Goal of this search: a maximum zone-centre phonon frequency without LO shift of 967.23 cm⁻¹ for SiC (P6_3mc), with a tolerance of 2.00 cm⁻¹. The setting varied is biaxial strain in the (10-10) plane. Calculations use r2SCAN in the unnamed code. The choice of settings is fixed. Calculations can be done at -1, -0.5, 0, +0.5 and +1 %, and at no other values.

Run one is at -1 %. It yields 977.12 cm⁻¹. At the end of the range, the first run gave a value that is too high. That leaves settings on one side only. Next is -0.5 %, which gives 966.28 cm⁻¹. This is within the tolerance. The search ends. For exactly 967.23 cm⁻¹, interpolation between runs gives about -0.544 %.